**Lattice parameter b of CuH4C5SN3 (P2_1) as a function of pressure**

We want to know the pressure at which CuH4C5SN3 (P2_1) has a lattice parameter b of 10.1557 Å, to within 0.0200 Å. The runs below were done with r2SCAN+D3(BJ) in VASP. Results can be looked up for the settings 0, 2, 4 and 6 GPa, but not for any intermediate setting.

The first run, at 0 GPa, gives 10.4606 Å.

At this point the result is too high. It is known that pressure usually shortens the lattice parameters. The search therefore continues with 2 GPa, and the value becomes 10.3381 Å.

We are closer but not yet there, so the next run goes further, to 4 GPa, and gives 10.2291 Å.

A linear estimate from the last two runs puts the target near 5.3 GPa. We use the closest available setting, 6 GPa, and get 10.1475 Å.

That is close enough to the target of 10.1557 Å, and the search ends after four runs.

Here are all the runs from this section, in the order they were made.

```
pressure (GPa)    b (Å)
0               10.4606
2               10.3381
4               10.2291
6               10.1475
```